### PbI2 (CdI2 type): reaching a target shortest interatomic distance by varying the biaxial strain in the plane normal to [001]

Search for PbI2 (CdI2 type): at what biaxial strain in the plane normal to [001] is the shortest interatomic distance equal to 3.265 Å, within 0.003 Å? Each run is a PBE+D3(BJ) calculation in the unnamed plane-wave code. Runs are available only at -4.4, -0.64, 0 and +3.91 %.

At 0 %, the first run gives 3.240 Å. The value so far is too low. Since stretching a crystal usually moves its atoms apart, the next setting is +3.91 %. It gives 3.266 Å.

This is within the tolerance. The search ends. For exactly 3.265 Å, interpolation between runs gives about +3.760 %.